## On the choice of biaxial strain in the (010) plane for a given minimum direct gap of LaNbPb2O6 (C2/m)

The aim is to find the biaxial strain in the (010) plane at which the minimum direct gap of LaNbPb2O6 (C2/m) reaches 2.136 eV, within 0.007 eV. This is determined by a series of PBE calculations in Quantum ESPRESSO 7.5. Calculations are available only at the following settings: -0.5, 0, +0.5 and +1 %.

The search begins at 0 %, where the result is 2.085 eV. As the result falls short of the target and its dependence on the setting is not yet known, a second point is taken at +0.5 %, which gives 2.120 eV.

The direction of the last step was correct, but its size was insufficient. At +1 %, further along, the result is 2.154 eV. The search ends without a setting that satisfies the tolerance. Between the neighbouring settings +0.5 % and +1 % the result passes the target of 2.136 eV, but neither is close enough. The best available is +0.5 %, at 2.120 eV. Linear interpolation places the target at about +0.74 %.